Candidates are 13 crystals that contain tin. Want elastic constant C12 at 174.3 GPa, within 6.0 GPa. LDA in GPAW, one at a time. Each candidate already has a calculated volume per atom. The values are below.

<table>
<tr><th>candidate</th><th>volume per atom (Å³)</th></tr>
<tr><td>Ag3Sn (Cu3Au type)</td><td>17.50</td></tr>
<tr><td>Ba2ZrSnO6 (Fm-3m)</td><td>13.86</td></tr>
<tr><td>LiMgAgSn (F-43m)</td><td>17.58</td></tr>
<tr><td>Sn2SeS (P4/mmm)</td><td>24.26</td></tr>
<tr><td>SiSn3O8 (R-3)</td><td>9.79</td></tr>
<tr><td>Cd2SnS3 (P-3m1)</td><td>20.27</td></tr>
<tr><td>ScPt2Sn (Heusler)</td><td>16.95</td></tr>
<tr><td>KSnP (P6_3mc)</td><td>27.54</td></tr>
<tr><td>MgZnSn (half-Heusler)</td><td>20.54</td></tr>
<tr><td>Ni2AgSn (Heusler)</td><td>13.61</td></tr>
<tr><td>Si5Sn (P3m1)</td><td>21.75</td></tr>
<tr><td>SnSe2 (CdI2 type)</td><td>24.54</td></tr>
<tr><td>KSnBi (P6_3mc)</td><td>35.69</td></tr>
</table>

Earlier results on crystals that contain tin: as the volume per atom rises, the elastic constant C12 mostly falls. A larger volume per atom usually means a lower elastic constant C12. This guides which candidate to try. First candidate: SiSn3O8. Elastic constant C12: 188.0 GPa. Too high. Next comes Ni2AgSn, whose volume per atom is larger at 13.61 Å³. Its result is 170.7 GPa. Ni2AgSn: 170.7 GPa. On target. Finished.